Looking for the biaxial strain in the (010) plane that gives WSiGe (C2/m) a mean nearest-neighbour distance of 2.637 Å (within 0.003 Å). Using PET-OMAD-S in UPET. The available settings are -2.4, -1.2, 0, +1.2 and +2.4 %. Nothing in between can be run.

Run 1, at 0 %, gives 2.609 Å. So far the value is too low. We know that stretching a crystal usually moves its atoms apart. That points to +1.2 %, which gives 2.625 Å. From a straight line through the last two results: about +2.1 %. Nearest setting, +2.4 %, gives 2.636 Å. This is within the tolerance of the target. The search ends.